My question here is simple: what biaxial strain in the (0001) plane brings the band gap of SiO2 (P3_121) to 5.533 eV, give or take 0.005 eV? To find out, I ran PBE+D4 calculations in VASP. All structures were first relaxed with PBE, and the calculations start from those. Only the following settings could be computed: -0.75, 0, +0.75 and +1.5 %.

My first run, at 0 %, gives 5.569 eV. The value is above the target. With only one point I cannot yet tell the direction, so my second run is at −0.75 %, giving 5.605 eV. By a straight line through the last two points, the target should lie around +0.75 %. At +0.75 %, the nearest setting, the result is 5.535 eV. Since this is within the tolerance, there was no need for another run.